The question addressed was which of 10 crystals that contain gallium attains a maximum zone-centre phonon frequency without LO shift of 734.82 cm⁻¹, within 20.00 cm⁻¹. The maximum zone-centre phonon frequency without LO shift was calculated successively for single candidates, using MACE-MPA-0+D3(BJ) with MACE 0.3.16.

From earlier calculations, the following values of bulk modulus are available for the candidates.

| candidate | structure | bulk modulus (GPa) |
|---|---|---|
| Ga7InSe8 | P3m1 | 33 |
| Ga5BN6 | R3 | 176 |
| GdGa3O6 | Cm | 128 |
| GaInCu2O4 | P-3m1 | 132 |
| Ga2In6Te3Se5 | Pm | 26 |
| GaIn3Se4 | Cm | 28 |
| AlGaCu2O4 | P-3m1 | 163 |
| Y2GaInO6 | R3 | 155 |
| Ga4InP5 | R3m | 80 |
| Ga5InAs6 | P3m1 | 69 |

The selection is guided by earlier results for crystals that contain gallium, in which a higher bulk modulus mostly went with a higher maximum zone-centre phonon frequency without LO shift. The search was started with Ga7InSe8. Its maximum zone-centre phonon frequency without LO shift was found to be 289.79 cm⁻¹. The value falls short of the target. Accordingly, Y2GaInO6, whose bulk modulus is higher at 155 GPa, was calculated next and yielded 597.59 cm⁻¹. Since the last result was too low, a candidate with a higher bulk modulus was taken. For Ga5BN6 (176 GPa), 737.35 cm⁻¹ was obtained. This crystal is therefore the one that was sought, and the search is ended.